**Control of the volume per atom of ReW2MoS8 (P3m1) through the biaxial strain in the (11-20) plane**

The question here is at which biaxial strain in the (11-20) plane the volume per atom of ReW2MoS8 (P3m1) reaches 17.43 Å³, within 0.04 Å³. I answered it with PBE+D3(BJ) calculations in GPAW 26.7.0. Only a fixed set of settings could be run, namely -0.8, 0, +0.8 and +1.6 %.

A first run at -0.8 % resulted in 16.96 Å³. The last result was too low, and because stretching a crystal usually gives it more volume, the following run used 0 %. It returned 17.20 Å³. A linear estimate from the last two results puts the target near +0.77 %. I used the closest available setting, +0.8 %, which gave 17.45 Å³. The run at +0.8 % gave 17.45 Å³, which meets the target of 17.43 Å³.